The surface energy of ZnSiN2 (Pna2_1) is to reach 2.075 J/m², within 0.002 J/m², by a suitable choice of thickness of a film with (100) faces. Calculations with PBEsol in Quantum ESPRESSO find it. Runs are possible only at 5.2, 7.9, 10.5 and 13.1 Å.

Start at 7.9 Å: the result is 2.040 J/m². The value is below the target, but one point gives no direction. A second run at 10.5 Å gives 2.074 J/m². Close enough to 2.075 J/m², within the tolerance. Done.